# Finding the pressure that gives VSnS4 (Cmmm) a target lattice parameter c

This workflow looks for the pressure that brings the lattice parameter c of VSnS4 (Cmmm) to 3.710 Å, with a tolerance of 0.001 Å. The calculations use PBEsol in VASP 6.6.1. Runs are available only at the following settings: 0, 1, 2 and 3 GPa.

Starting at 2 GPa, the calculation returns 3.718 Å.

The next setting follows from the fact that pressure usually shortens the lattice parameters. Since the value so far is too high, the run is made at 3 GPa, and the result is 3.710 Å. With this result inside the tolerance, the workflow stops, having used two runs in total.